The goal is the pressure that brings the volume per atom of NbWCN (P3m1) to 10.618 Å³, within 0.020 Å³. We calculate with r2SCAN in VASP. For this question, the data set offers runs at 0, 3, 6, 9 and 12 GPa and nowhere else.

The first run, at 0 GPa, gives 10.813 Å³. The current value is too high, and pressure lowers the volume per atom. The search therefore continues with 6 GPa, where it finds 10.620 Å³. This lies within the tolerance, so the search stops.